One candidate at a time, MS2 calculations in VASP give the minimum direct gap of 9 crystals of space group I-4m2, until one reaches 0.60 eV within 0.10 eV. The mean nearest-neighbour distance of each candidate is known from earlier calculations:

| candidate | mean nearest-neighbour distance (Å) |
|---|---|
| Y2AlInN4 | 2.160 |
| Cd3Hg2Se5 | 2.656 |
| Y2GaInN4 | 2.177 |
| HfSi2SnO8 | 1.706 |
| AlGa2As3 | 2.452 |
| HfGeO4 | 1.935 |
| Cd3Hg2Te5 | 2.818 |
| Si3Ge5Sn2 | 2.467 |
| Cd3Hg2S5 | 2.553 |

The choice is guided by earlier results for crystals of space group I-4m2: where the mean nearest-neighbour distance is larger, the minimum direct gap is mostly smaller.

The minimum direct gap of HfGeO4, the first candidate, comes out as 3.61 eV. This is too high, so a crystal with a larger mean nearest-neighbour distance is next: Cd3Hg2Te5, at 2.818 Å. It gives 0.28 eV. A straight line through the last two points meets the target at a mean nearest-neighbour distance of about 2.733 Å, so Cd3Hg2Se5 (2.656 Å) is next. It gives 0.15 eV. The rule of thumb fails for Cd3Hg2Se5, whose result moved away from the target. So the mean nearest-neighbour distance alone does not determine the outcome. The search continues. To raise the result, Cd3Hg2S5 is chosen for its smaller mean nearest-neighbour distance of 2.553 Å. It gives 0.61 eV. This crystal satisfies the target within tolerance and is the one sought.